### Crystals with the rock-salt structure screened for a wanted volume per atom

We searched 9 crystals with the rock-salt structure for one with a volume per atom of 11.496 Å³, within 0.700 Å³. Each candidate was calculated in turn with rSCAN in GPAW. The table lists the mean atomic mass of each candidate, which was already known.

| candidate | mean atomic mass (u) |
|---|---|
| TiN | 31 |
| LiH | 4 |
| ScBi | 127 |
| YN | 51 |
| ScN | 29 |
| WN | 99 |
| CaS | 36 |
| BiSb | 165 |
| PbS | 120 |

Among crystals with the rock-salt structure, a higher mean atomic mass mostly goes with a larger volume per atom, according to earlier results. This trend guided the search.

The first candidate is PbS. Its volume per atom is 26.537 Å³. To lower the result, we chose ScN, whose mean atomic mass is lower (29 u). This gives 11.313 Å³. The result is within the tolerance, so the search ends with this crystal after two runs.